For AlB2N3 (Fmm2), I want to know at which pressure the lattice parameter a equals 6.0996 Å to within 0.0200 Å. I run the unnamed code with r2SCAN+rVV10 at a series of settings to find out. My runs are restricted to 0, 1, 2 and 3 GPa.

I started at 0 GPa, which gives 6.3505 Å. The value so far was too high. Since pressure usually shortens the lattice parameters, I moved to 2 GPa, on the side this points to, and obtained 6.0931 Å. This is within the tolerance, so I stopped the search after two runs.